This entry determines the biaxial strain in the (10-10) plane at which the mean nearest-neighbour distance of ScAlO3 (R32) reaches 1.9614 Å, within 0.0010 Å, using PBE calculations in VASP. Runs exist for -1.5, -0.75, 0, +0.75 and +1.5 % only.

The first run, at 0 %, gives 1.9724 Å.

At this point the value is too high. From physics, stretching a crystal usually moves its atoms apart, so -1.5 % comes next, with a result of 1.9504 Å.

A straight line through the last two runs reaches the target at about -0.75 %. The nearest available setting is -0.75 %, which gives 1.9611 Å.

With that, the result lies within the tolerance, and the search stops after three runs.